Question: at which strain along [010] under uniaxial stress does the transverse strain of RuAs2 (Pnnm) reach 0.152 %, within 0.030 %? I answer it with PBEsol calculations in VASP 6.6.1. My calculations are restricted to -1.5, -0.75, +0.75 and +1.5 %, so the answer has to come from those runs.

The first setting I try is +0.75 %. Result: -0.139 %. The last result is too low, and a crystal that is stretched in one direction usually shrinks across it. I therefore chose -0.75 % as the next setting. Result: 0.146 %. That is inside the tolerance, and I need no further runs.